This search looks for the biaxial strain in the (001) plane that gives ZnO (rock salt) a minimum direct gap of 3.64 eV, to within 0.01 eV. Each run is an HSE06@PBE calculation in GPAW 26.7.0. The geometries come from an earlier relaxation with PBEsol. Calculations are available only at -1.6, -0.8, 0, +0.8 and +1.6 %.

A first calculation at 0 % yields 3.80 eV. The value is too high. With only one run, the direction is unclear. A run at -0.8 % gives 3.81 eV. The last step went the wrong way. The next run is at +1.6 %, on the other side. It gives 3.63 eV. The value is within the tolerance of the target, so the search stopped. Between the runs, an interpolation puts exactly 3.64 eV at about +1.506 %.